### The lattice parameter b of InB7P8 (Pmm2) as a function of pressure: work so far

At which pressure does InB7P8 (Pmm2) reach a lattice parameter b of 6.4095 Å, within 0.0400 Å? We settle this with r2SCAN+D3(BJ) calculations done in VASP 6.6.1. The setup allows runs at 0, 1.5, 3 and 6 GPa only, and nothing in between.

The first run, at 3 GPa, gives 6.7069 Å.

Our current value was too high. Physics helps here: pressure usually shortens the lattice parameters. That fixes the side of the next setting, 6 GPa, and the run there gave 6.4206 Å. That result falls inside the tolerance, and the search ends after two runs.